Finding the biaxial strain in the (0001) plane that gives Si5SnC6 (P3m1) the wanted density

Here's the question: at which biaxial strain in the (0001) plane does the density of Si5SnC6 (P3m1) reach 4.13 g/cm³, to within 0.01 g/cm³? We answer it with PBEsol calculations in GPAW 26.7.0. Before guessing, remember that the setting can only be -2.4, -1.6, -0.8 and 0 %, because those are the runs we are able to do.

First we try 0 %, which gives 4.07 g/cm³. Here is the reasoning. The value is too low, and stretching a crystal usually lowers its density. Following that, we pick −0.8 % and get 4.13 g/cm³. So we are within the tolerance of the target and can stop here.